## Selecting crystals of 5 elements by their volume per atom: a worked example

Among 11 crystals of 5 elements, we look for a volume per atom of 13.440 Å³ with a tolerance of 0.700 Å³. The volume per atom of each candidate is calculated with r2SCAN in VASP 6.6.1, one at a time.

We already know the mean atomic mass of each candidate. These values are listed here.

```
candidate,mean atomic mass (u)
HfAl4Si2GeO14 (Cm),29.05
Al2Ga2SbAs2P (Ama2),62.00
Cs3RbLi2In2Cl12 (R3m),57.66
Mg2BeCd2HgSe6 (Pm),79.74
La2Sc8AlInN12 (C2/m),39.47
Mg2In2CdSiO8 (Cm),39.05
Zn2CdHgTe2Se2 (Cmm2),107.11
AlGaIn2Sb2As2 (P-4m2),89.96
KPH2SeO3 (Cm),24.88
Cu2HgPbSeS3 (P1),88.75
ZnCd4HgTe3Se3 (Cm),111.28
```

The choice is guided by earlier results for crystals of 5 elements. In these, the crystals with a higher mean atomic mass mostly also have a larger volume per atom.

The first calculation is for AlGaIn2Sb2As2 and gives 28.625 Å³. To lower the result, we choose a lower mean atomic mass. The candidate HfAl4Si2GeO14 (29.05 u) gives 10.777 Å³. Linear estimate from the last two results: mean atomic mass about 38.14 u. The nearest remaining candidate, Mg2In2CdSiO8 at 39.05 u, gives 11.959 Å³. From the last two results, a straight line points to a mean atomic mass near 51.58 u. Cs3RbLi2In2Cl12 is nearest among those left, with 57.66 u, and gives 27.828 Å³. Linear estimate: a mean atomic mass of about 40.79 u. Nearest candidate left: La2Sc8AlInN12, with 39.47 u. Result: 12.573 Å³. The search stops after five runs without a result. According to the results so far and the guiding rule, the mean atomic mass of the wanted crystal should lie between 39.47 u and 57.66 u. No candidate left untried lies within this interval. The closest value came from La2Sc8AlInN12: 12.573 Å³.